For AlMo4C3 (P6_3/mmc), the strain along [11-20] under uniaxial stress is varied until the density reaches 7.78 g/cm³ within 0.01 g/cm³, with each run calculated by PBEsol in GPAW. The choice is limited to -3, -1.5, 0, +1.5 and +3 %, because runs were possible only at these settings.

The search begins at +3 %, and the result there is 7.73 g/cm³.

Up to this point the value was too low. It is known that stretching a crystal usually lowers its density, so the search moved to 0 % and obtained 7.83 g/cm³.

A linear estimate from the last two runs puts the target at about +1.5 %, so the next run is at +1.5 %, the nearest setting available. It gives 7.78 g/cm³.

This meets the target within the tolerance, which ended the search.